Which of 9 crystals that contain magnesium has a minimum direct gap of 5.58 eV, within 0.10 eV? We calculate the minimum direct gap for one candidate at a time, with PBE+D3 in GPAW. A separate method, PBEsol, was used earlier to relax the crystal structures.

For each candidate, the table shows its known mean atomic mass.

| candidate | structure | mean atomic mass (u) |
|---|---|---|
| MgZnGeSnO6 | R3 | 38 |
| CaMgC2O6 | R-3 | 18 |
| MgCdTe2 | R3m | 98 |
| Mg3H2Cl4 | I4/mmm | 24 |
| MgZn2CdO4 | P3m1 | 41 |
| MgCdF4 | Cmmm | 35 |
| Mg2ZnCdO4 | P4/mmm | 36 |
| Mg4SbNCl2 | I-4m2 | 38 |
| Mg2ZnHgSe4 | Cm | 79 |

A rule of thumb guides the next pick. In earlier results for crystals that contain magnesium, those with a higher mean atomic mass mostly have a smaller minimum direct gap.

First up is MgCdTe2, with a minimum direct gap of 1.37 eV. The result is below the target. We turn to a crystal with a lower mean atomic mass: Mg2ZnCdO4, at 36 u. Its result is 2.34 eV. Too low. CaMgC2O6 has a lower mean atomic mass, namely 18 u, so it comes next. It gives 5.51 eV. This is the crystal the search was looking for.